Value of the pressure for a chosen lattice parameter a in Fe2Si (P6_3/mmc)

The task is to find the pressure at which Fe2Si (P6_3/mmc) has a lattice parameter a of 3.946 Å, within 0.002 Å, using PBEsol in VASP 6.6.1. Calculations are available only at the following settings: 0, 1.5, 3 and 6 GPa.

At 0 GPa, the first run yields 3.954 Å. It is known that pressure usually shortens the lattice parameters. As the value is too high, the search moves to 3 GPa and obtains 3.938 Å. By a linear estimate, the target lies at about 1.5 GPa. The next run uses the nearest available setting, 1.5 GPa, and gives 3.946 Å. With this value inside the tolerance, the search is complete after three runs.

The runs appear in the table below in the order in which they were carried out.

```
pressure (GPa)  a (Å)
0               3.954
3               3.938
1.5             3.946
```